Search of crystals of two elements for a set value of band gap

Among 15 crystals of two elements, one with a band gap of 0.417 eV is wanted, to within 0.090 eV. The band gap is obtained for each candidate in turn with LDA, using GPAW. The geometries were taken from an earlier relaxation with r2SCAN+D3(BJ). The search is guided by the mean atomic mass, known for all candidates and given below.

| candidate | structure | mean atomic mass (u) |
|---|---|---|
| AsS | P2_1/c | 53.5 |
| SnBr4 | P2_1/c | 87.7 |
| TiSe3 | P2_1/m | 71.2 |
| TiTe3 | P2_1/m | 107.7 |
| Sb2Se3 | C2/m | 96.1 |
| MgTe | R-3m | 76.0 |
| SnO | Pmn2_1 | 67.4 |
| GaTe | P6_3/mmc | 98.7 |
| SbI3 | P6_3 | 125.6 |
| WTe2 | Pmn2_1 | 146.3 |
| Te2Se | C2 | 111.4 |
| GeF4 | C2/c | 29.7 |
| HgI | wurtzite | 163.7 |
| SnCl4 | P2/c | 52.1 |
| BiS2 | CdI2 type | 91.0 |

Among crystals of two elements, a higher mean atomic mass has mostly gone with a smaller band gap in earlier results, and the choice of candidates is guided by this. First, HgI is calculated, giving a band gap of 0.000 eV. This is too low, so the next candidate has a lower mean atomic mass: WTe2, with 146.3 u. It gives 0.000 eV. Since the result falls short of the target, Te2Se is chosen next for its lower mean atomic mass of 111.4 u. Its value is 0.291 eV. On a straight line through the two latest results, the target corresponds to a mean atomic mass of about 96.3 u. Among the remaining candidates Sb2Se3 is nearest, with 96.1 u. Its value is 0.372 eV. Being within the tolerance, this crystal satisfies the search, and no further candidates are examined.